The question here: at what biaxial strain in the (001) plane does the volume per atom of Mo4SiGe7 (Pm) reach 15.18 Å³, within 0.02 Å³? We answer it with PBEsol calculations in GPAW 26.7.0. Calculations can be done at -0.5, 0, +0.5 and +1 % and at no other settings.

Starting at 0 %, we obtain 15.28 Å³. We are too high at the moment. Recall that stretching a crystal usually gives it more volume. Following that, we try -0.5 % next, which gives 15.17 Å³. This is within the tolerance, and no further runs are needed.